# Finding the biaxial strain in the (001) plane at which SnSb (rock salt) reaches a target density

Target: a density of 6.727 g/cm³ for SnSb (rock salt), with a tolerance of 0.010 g/cm³. We vary the biaxial strain in the (001) plane and calculate each case with SevenNet-l3i5 in SevenNet 0.13.0. Only 0, +0.8, +1.6 and +2.4 % are possible settings for a run here.

Run one, at +0.8 %: 6.640 g/cm³. The value so far is too low. Since stretching a crystal usually lowers its density, the next setting to try is 0 %, and it gives 6.729 g/cm³. The result matches 6.727 g/cm³ within the tolerance, which ends the search after two runs. If we interpolate, the exact value 6.727 g/cm³ falls at roughly +0.018 %.